# Setting biaxial strain in the (0001) plane to obtain a target density for TaMoSe2S2 (P-6m2)

The aim was to find the biaxial strain in the (0001) plane at which the density of TaMoSe2S2 (P-6m2) reached 6.850 g/cm³, within 0.020 g/cm³. Calculations with r2SCAN+D3(BJ) in VASP were used to answer this. The workflow allowed runs at -1.6, -0.8, 0, +0.8 and +1.6 % and at no other settings.

A first calculation was made at 0 %. The result was 6.929 g/cm³. Because stretching a crystal usually lowers its density, a result that was too high indicated which side to search next. The workflow ran +1.6 % and obtained 6.753 g/cm³. A straight line through the last two runs reached the target at about +0.72 %. The nearest setting available was +0.8 %, which gave 6.843 g/cm³. The tolerance was met at this point, and the search ended.